**Finding a target shear modulus among crystals of three elements**

Target: a shear modulus of 85 GPa, tolerance 3 GPa, among 12 crystals of three elements. The calculations use PBEsol in Quantum ESPRESSO 7.5 and treat one candidate at a time. Each candidate already has a calculated volume per atom. The values are these:

| candidate | structure | volume per atom (Å³) |
|---|---|---|
| Ba2SrCl6 | P-62m | 26.8 |
| Pb3Te2Se | P-6m2 | 31.9 |
| K3SF | Pm-3m | 24.8 |
| BaLiP | P6_3/mmc | 24.8 |
| Sc2GaN3 | Immm | 10.6 |
| ScAlN2 | R3m | 12.3 |
| KCdF3 | cubic perovskite | 16.9 |
| Li2CuSb | F-43m | 15.1 |
| TiSiC2 | P6_3mc | 11.5 |
| HfInCu2 | Heusler | 15.7 |
| BaWO3 | cubic perovskite | 13.1 |
| CsRb3F4 | Pm-3m | 23.3 |

Earlier results for crystals of three elements show a trend: as the volume per atom grows, the shear modulus mostly falls. This trend steers the choice of the next candidate.

The first candidate is KCdF3, with a shear modulus of 22 GPa.

That is too low, so the next candidate has a smaller volume per atom: Sc2GaN3, at 10.6 Å³. It gives 129 GPa.

By a straight line through the last two results, the target lies near a volume per atom of 13.2 Å³. Closest among those left is BaWO3 with 13.1 Å³, and it gives 100 GPa.

The last two results, joined by a straight line, call for a volume per atom near 14.4 Å³. Among the candidates left, Li2CuSb at 15.1 Å³ comes nearest and gives 39 GPa.

No candidate is left to try in the range that matters. The rule guiding the search, together with the results so far, puts the volume per atom of the wanted crystal between 13.1 Å³ and 15.1 Å³. The closest value so far is 100 GPa, for BaWO3. The search ends here.